This search looks for a Debye temperature of 287 K, within 20 K, among 15 crystals that contain niobium. Each candidate is calculated in turn, using PBEsol in GPAW. The following table gives the known mean nearest-neighbour distance of the candidates. All values are from earlier calculations.

| candidate | structure | mean nearest-neighbour distance (Å) |
|---|---|---|
| TaNbW2 | F-43m | 2.7752 |
| CsNbO3 | cubic perovskite | 2.2173 |
| HfNbC2 | P4/mmm | 2.2591 |
| K2NbSbO6 | Fm-3m | 2.1458 |
| SrNbO3 | cubic perovskite | 2.1726 |
| NbRh3 | Cu3Au type | 2.7239 |
| Nb3Mo | Fm-3m | 2.7944 |
| K2NbBiO6 | Fm-3m | 2.1658 |
| Nb2RuMo | P4/mmm | 2.7357 |
| NbAlPb2O6 | Fm-3m | 2.1010 |
| NbP | WC type | 2.5236 |
| NbAg3S4 | P-43m | 2.3971 |
| NbH2 | fluorite | 1.9531 |
| NbP | I4_1md | 2.5182 |
| NbAlCo2 | P4/mmm | 2.5016 |

Earlier results for crystals that contain niobium show that those with a larger mean nearest-neighbour distance mostly have a lower Debye temperature. This guides the choice.

Candidate 1 is NbH2, with a result of 590 K.

This is too high. So a crystal with a larger mean nearest-neighbour distance is next: NbP (WC type), with 2.5236 Å. It gives 565 K.

Above the target, so we move to a larger mean nearest-neighbour distance. Nb3Mo has 2.7944 Å and gives 268 K.

This crystal meets the target of 287 K. The search ends here.